Finding the strain along [111] under uniaxial stress at which NiS (rock salt) reaches a target volume per atom

Target: a volume per atom of 13.27 Å³ for NiS (rock salt), with a tolerance of 0.01 Å³. We vary the strain along [111] under uniaxial stress and calculate each case with PET-OMat-S in UPET 0.3.1. Any run has to use one of 0, +1.5, +3 and +4.5 %. Settings in between are not available.

We start at 0 % and get 13.20 Å³. The current value is too low, and stretching a crystal usually gives it more volume. So the next run uses +3 %. The result is 13.27 Å³. The result matches 13.27 Å³ within the tolerance, which ends the search after two runs.